Calculations with PBE in VASP are used to find out at which pressure the minimum direct gap of Ca2ClF3 (R3m) equals 6.13 eV, within 0.02 eV. Only the following settings are available for runs: 0, 2, 4 and 6 GPa.

At 0 GPa, the starting point, the result is 5.92 eV.
An initial calculation at the limit of the range gave a value below the target. Only settings in one direction are therefore left, and 2 GPa follows with 6.12 eV.
That is within the tolerance, and the search is complete.